The density of WSi2 (P6_222) is to be brought to 9.93 g/cm³, within 0.03 g/cm³, by a suitable choice of biaxial strain in the (0001) plane. The calculations use PBE in GPAW 26.7.0. Calculations can be run only at the settings -4.5, -3, -1.5 and 0 %, so the answer has to be taken from among these values.

A first run is made at 0 %. It gives 9.73 g/cm³.

Here the value is too low, and stretching a crystal usually lowers its density. This points to -1.5 % as the next setting, which yields 9.92 g/cm³. This is close enough to the target to fall within the tolerance, and the search finishes with two runs.